We look for a crystal with a density of 7.93 g/cm³, within 0.10 g/cm³, among 12 crystals of space group R3m. Each candidate is calculated separately with rSCAN, using VASP.

Each candidate's mean atomic mass, which is already available, is given in the table below.

<table>
<tr><th>candidate</th><th>mean atomic mass (u)</th></tr>
<tr><td>Al2GaInSb4</td><td>91</td></tr>
<tr><td>Tl3AsO3</td><td>105</td></tr>
<tr><td>SiGeSn2</td><td>85</td></tr>
<tr><td>BaTiO3</td><td>47</td></tr>
<tr><td>BiAs</td><td>142</td></tr>
<tr><td>BaSrTi2O6</td><td>42</td></tr>
<tr><td>GaAlSb2</td><td>85</td></tr>
<tr><td>AlSbAsN</td><td>59</td></tr>
<tr><td>CdSiN2</td><td>42</td></tr>
<tr><td>GaHgSbSe</td><td>118</td></tr>
<tr><td>BiSb</td><td>165</td></tr>
<tr><td>ZnHgTeSe</td><td>118</td></tr>
</table>

The search is guided by a trend seen in earlier results for crystals of space group R3m, where a higher mean atomic mass mostly comes with a higher density.

For AlSbAsN, the first candidate, the result is 4.80 g/cm³. The value is below the target. The next candidate therefore has a higher mean atomic mass: BiSb, at 165 u, gives 8.00 g/cm³. This crystal is therefore the one that was looked for, and the search ends here.